## Locating a desired value of work function among sheets that contain niobium

Which of 11 sheets that contain niobium comes to a work function of 4.91 eV, within 0.04 eV, was determined through successive PBE calculations in VASP, one candidate per run.

The mean nearest-neighbour distance of each candidate is known from earlier calculations and is listed in the following table.

| candidate | mean nearest-neighbour distance (Å) |
|---|---|
| Hf2TaNbSe8 | 2.631 |
| HfNbMoS6 | 2.465 |
| TaNbW2S8 | 2.433 |
| Nb2Mo2Se3S5 | 2.463 |
| TaNb2VS8 | 2.435 |
| Nb2PdSe2S4 | 2.448 |
| TiNbWS6 | 2.439 |
| Ta2NbSnTe4Se4 | 2.702 |
| Nb5S8 | 2.474 |
| Ta2Nb2Te4SeS3 | 2.581 |
| TaNbSe2O2 | 2.270 |

For sheets that contain niobium, earlier calculations indicate that the work function is mostly smaller where the mean nearest-neighbour distance is larger. The search made use of this.

1. The search begins with Nb2PdSe2S4, which gives 5.60 eV.
2. Too high a value calls for a larger mean nearest-neighbour distance, so Hf2TaNbSe8, with 2.631 Å, follows and gives 4.91 eV.

Its result meets the target of 4.91 eV within the tolerance, which identifies it as the crystal sought.